**Picking out a crystal of wanted elastic constant C12 from crystals of four elements**

Among 13 crystals of four elements, we look for an elastic constant C12 of 44.9 GPa within 5.0 GPa. Candidates are run one after another with PET-OMAD-S in UPET 0.3.1.

Known values of the mean nearest-neighbour distance, taken from earlier calculations, are given for all candidates in the table.

```
candidate             mean nearest-neighbour distance (Å)
Ba2VInO6 (P4/mmm)                                    2.12
LuYGaN3 (P3m1)                                       2.28
LiPtClO6 (P312)                                      1.81
BaAgTeF (P4/nmm)                                     2.76
ZrZnCu2S4 (I-42m)                                    2.30
Ba2CuBrO2 (R-3m)                                     2.32
Sn2Pb2TeSe3 (P4/mmm)                                 3.06
Al5SbAs2P2 (I-4m2)                                   2.44
HfVCN (R3m)                                          2.13
Ta3V2WC6 (P-6)                                       2.08
Ga3In2As4N (R3m)                                     2.36
Al2InAsP2 (P3m1)                                     2.43
Mg3Cd3Se5S (P3m1)                                    2.56
```

For crystals of four elements, earlier results mostly pair a larger mean nearest-neighbour distance with a lower elastic constant C12. Candidates are picked with this in mind.

We start with Sn2Pb2TeSe3, which gives 11.4 GPa. With the result too low, we turn to BaAgTeF, which has a smaller mean nearest-neighbour distance (2.76 Å). Result: 28.7 GPa. A straight line through the last two results puts the target at a mean nearest-neighbour distance of about 2.48 Å. Of the candidates left, Al5SbAs2P2 comes nearest with 2.44 Å, and it gives 34.6 GPa. A linear estimate based on the last two results gives a mean nearest-neighbour distance of about 1.88 Å. Of the remaining crystals, LiPtClO6 is closest at 1.81 Å, and its result is 125.6 GPa. The linear estimate from the last two results is a mean nearest-neighbour distance of about 2.37 Å. Ga3In2As4N, with 2.36 Å, is nearest among those left and gives 101.7 GPa. With the result too high, we turn to Al2InAsP2, which has a larger mean nearest-neighbour distance (2.43 Å). Result: 49.3 GPa. The search is therefore over: this crystal meets 44.9 GPa.